Finding the thickness of a film with (110) faces that gives CsAu (CsCl type) the wanted minimum direct gap

This section looks for the thickness of a film with (110) faces that brings the minimum direct gap of CsAu (CsCl type) to 2.228 eV within 0.030 eV. Each run is an HSE06@PBE calculation in GPAW 26.7.0. Before running these calculations, we relaxed all structures with PBE. You can pick from 6.2, 9.3, 12.4 and 15.5 Å, and no other settings are possible for the runs.

At 15.5 Å, our first calculation gives 1.621 eV.

The first run, at the outermost setting, gave a value that is too low. With that, the search can only move in one direction. Next comes 9.3 Å, with a result of 1.923 eV.

The last step went the right way but not far enough, so we go further, to 6.2 Å. That gives 2.223 eV.

That falls within the tolerance, so the search is finished.